Target for this search: a Young's modulus of 408.8 GPa, within 10.0 GPa, among 15 crystals of three elements. The candidates are calculated one by one with r2SCAN in the unnamed plane-wave code. Earlier calculations provide the mean nearest-neighbour distance for every candidate, as given in the following table.

| candidate | mean nearest-neighbour distance (Å) |
|---|---|
| TaRuGe (P4/nmm) | 2.6090 |
| Zr2HfN3 (P-3m1) | 2.2661 |
| Pd3PtSe8 (R-3) | 2.4763 |
| Si6Ge5Sn (P31m) | 2.4005 |
| Hf2CO (P-3m1) | 2.2712 |
| Sc4AlN5 (Immm) | 2.1755 |
| Zn2TeSe (P-4m2) | 2.5225 |
| TiWC (P3m1) | 2.1160 |
| Ta2NbGe3 (P-3m1) | 2.6136 |
| Ta6CN2 (P312) | 2.1606 |
| HfTiC2 (I4_1/amd) | 2.2158 |
| Li3TlTe3 (Pm-3m) | 3.0006 |
| SiSn3O8 (P2/m) | 1.9363 |
| Si7Ge4Sn (Cm) | 2.3905 |
| ZrHfBe10 (P6/mmm) | 2.2375 |

Among crystals of three elements, a larger mean nearest-neighbour distance has in earlier results mostly gone with a lower Young's modulus, and the selection is made accordingly. The first calculation, for Sc4AlN5, yielded 395.7 GPa. The value lies below the target. The next calculation was for Ta6CN2, which has a smaller mean nearest-neighbour distance (2.1606 Å), and the result was 411.4 GPa. This identifies the crystal in question, and no further candidates were examined.